Among 8 crystals that contain strontium, we look for one with an elastic constant C44 of 27.84 GPa within 2.00 GPa, calculating candidates one at a time with r2SCAN+D3(BJ) in VASP 6.6.1. Previously calculated mean nearest-neighbour distances of the candidates are given in the table below.

| candidate | mean nearest-neighbour distance (Å) |
|---|---|
| SrO (rock salt) | 2.575 |
| SrSnO3 (cubic perovskite) | 2.194 |
| SrH2 (fluorite) | 2.524 |
| SrSe (rock salt) | 3.120 |
| Sr2Si (antifluorite) | 3.286 |
| SrS (rock salt) | 3.007 |
| SrTl2O2 (R-3m) | 2.547 |
| SrTe (rock salt) | 3.334 |

Since earlier results for crystals that contain strontium show that a larger mean nearest-neighbour distance mostly goes with a lower elastic constant C44, the choice follows this trend.

The first candidate, Sr2Si, gives 15.49 GPa. This is too low, so a crystal with a smaller mean nearest-neighbour distance follows: SrSe (3.120 Å), which gives 22.98 GPa. The straight line through the last two results reaches the target near a mean nearest-neighbour distance of 3.012 Å. The nearest candidate left is SrS (3.007 Å), with 27.48 GPa. It is thus the crystal sought, identified after three runs.